Effect of biaxial strain in the (001) plane on the volume per atom of MnFeNi5Pd (Amm2)

At what biaxial strain in the (001) plane does the volume per atom of MnFeNi5Pd (Amm2) come to 11.96 Å³, within 0.03 Å³? Calculations with PET-OMat-S in UPET 0.3.1 answer this. The computed data cover only the settings -3, -1.5, 0, +1.5 and +3 %.

A first calculation at 0 % yields 11.82 Å³.

The value so far is too low. Since stretching a crystal usually gives it more volume, the next run uses +3 %, which gives 12.08 Å³.

A straight line through the last two runs reaches the target at about +1.6 %, and the nearest available setting, +1.5 %, gives 11.96 Å³.

The result matches the target of 11.96 Å³ within the tolerance, so the search ends after three runs.